**Adjusting strain along [010] under uniaxial stress to reach a set minimum direct gap for Ta2O5 (Cmmm)**

Task: find the strain along [010] under uniaxial stress at which the minimum direct gap of Ta2O5 (Cmmm) reaches 2.70 eV, within 0.01 eV. Calculations use optB86b-vdW in VASP. Prior to these calculations, all structures had been relaxed with PBE. Calculations are restricted to the settings -2, -1, 0, +1 and +2 %.

The first run, at 0 %, gives 2.79 eV.

Too high. With one point the trend is unknown, so -1 % is tried next, giving 2.75 eV.

By a linear estimate the target lies at about -2.2 %. The nearest setting, -2 %, is run next and gives 2.70 eV.

The search ends here, since the result is close enough to the target. Total: three runs.